At what biaxial strain in the (0001) plane does SrCa2As2 (P-3m1) reach a strain normal to the plane of -1.277 %, within 0.300 %? To find out, I run calculations with optB88-vdW in CP2K. The setup allows runs at -2.4, -1.2, +1.2 and +2.4 %, with no settings in between or beyond these.

Starting at -2.4 %, the calculation gives 2.575 %.

So far the result is too high. It is known that a crystal that is stretched in a plane usually gets thinner across it. That points to +1.2 % as the next setting, and it gives -1.399 %. That is close enough to the target of -1.277 %, and the search stops after two runs.